Screening crystals of space group Pm that contain arsenic by Debye temperature

This search uses PET-OMat-S+D3(BJ) in UPET 0.3.1 to calculate the Debye temperature of 14 crystals of space group Pm that contain arsenic, one at a time, until one comes to 233.64 K within 6.00 K.

The table below shows each candidate's mean nearest-neighbour distance, as found in earlier calculations.

| candidate | mean nearest-neighbour distance (Å) |
|---|---|
| Ga2B2Sb2AsP | 2.22 |
| Al2AsP | 2.39 |
| Bi5As3Te6 | 2.91 |
| In4SbAsP2 | 2.60 |
| Al2In2SbAsP2 | 2.48 |
| Ga4SbAsP2 | 2.41 |
| Al2GaInSb2As2 | 2.55 |
| In8As5P3 | 2.59 |
| Al4SbAsP2 | 2.41 |
| AlGaSbAs | 2.51 |
| AlInSbAs | 2.57 |
| AlGaInSb2As | 2.59 |
| Al3InSbAsP2 | 2.43 |
| Al2Ga2In2Sb5As | 2.63 |

Earlier results for crystals of space group Pm that contain arsenic show that those with a larger mean nearest-neighbour distance mostly have a lower Debye temperature, which helps guide the choice. For the first candidate, AlGaSbAs, the calculated Debye temperature is 291.84 K. Above target. Next is Al2Ga2In2Sb5As, chosen for its larger mean nearest-neighbour distance (2.63 Å), and it gives 236.51 K. That is a match, which ends the search after two runs.